Question: at which pressure does the change in volume per atom of Al2GaBN4 (P-6m2) reach -2.841 %, within 0.300 %? Calculations with PBE+D3(BJ) in the unnamed code answer it. Runs are possible only at 1, 2, 3 and 4 GPa.

Starting at 3 GPa, the calculation returns -7.297 %. The value is too low. To learn which way it moves, we run at 2 GPa as well and obtain -5.311 %. A linear estimate places the target at about 0.8 GPa. Since 1 GPa is the nearest available setting, the next run uses it and gives -2.956 %. The value falls within the tolerance. No further run is needed.